# Which of the crystals of three elements has the Debye temperature I need

The question is which of 13 crystals of three elements has a Debye temperature of 400 K, within 30 K. I calculated candidates one at a time using HISS in the unnamed plane-wave code. The candidates, with their known mean atomic mass:

```
candidate         structure  mean atomic mass (u)
Y3InO                 Pm-3m                 79.51
HfSnO4                 Cmmm                 60.20
TiPtGe         half-Heusler                105.19
Y3AlO                 Pm-3m                 61.94
CaSiO3     cubic perovskite                 23.23
Y2C3N6                 C2/m                 27.08
TaV3C4                Pm-3m                 47.73
HfTi2C3                Immm                 51.71
BaMgGa3               I-4m2                 74.16
In3BN4                P-43m                 51.41
MgZnS2                 P3m1                 38.45
BaMgSi3               I-4m2                 49.18
Ti2VC3                 Immm                 30.45
```

The choice follows a trend seen earlier among crystals of three elements, where a higher mean atomic mass mostly goes with a lower Debye temperature.

First candidate: HfTi2C3, with 766 K.

Too high. I moved to Y3InO, whose mean atomic mass is higher at 79.51 u, and got 342 K.

From a linear estimate over the last two runs, the mean atomic mass should be about 75.71 u. The closest remaining candidate is BaMgGa3 at 74.16 u, which gives 308 K.

BaMgGa3 broke the rule of thumb, moving away from the target, so mean atomic mass is only a rough guide. The search continued. To bring the value up I chose Y3AlO, with a lower mean atomic mass (61.94 u). It gives 407 K.

This is the crystal I was looking for, so the search ends here.